# Young's modulus screening across crystals that contain oxygen

Among 9 crystals that contain oxygen, I searched for a Young's modulus of 369.2 GPa within 10.0 GPa, running r2SCAN in the unnamed plane-wave code for one candidate at a time. The volume per atom of each candidate is known from earlier calculations:

```
candidate  structure  volume per atom (Å³)
MgSiO3           R-3                 8.761
BaHgO2          R-3m                23.834
BaScBO3F2      P-62c                12.989
Sr3SnO         Pm-3m                27.256
ScAl3O6          R-3                 9.792
SiO2          rutile                 7.791
ZnSiO3           R-3                 8.963
CeZr3O8        Pm-3m                11.564
GeO2        P4_2/mnm                 9.306
```

Previous results for crystals that contain oxygen say that a larger volume per atom mostly means a lower Young's modulus, at least within this group. The search relies on that.

ScAl3O6 first: 306.5 GPa.

Since the value is too low, a smaller volume per atom is needed. SiO2, with 7.791 Å³, gives 546.6 GPa.

From a straight-line estimate the target should lie at a volume per atom of about 9.269 Å³. Next is GeO2 (9.306 Å³), giving 372.4 GPa.

That is close enough to 369.2 GPa to be within the tolerance, so this crystal is the one sought.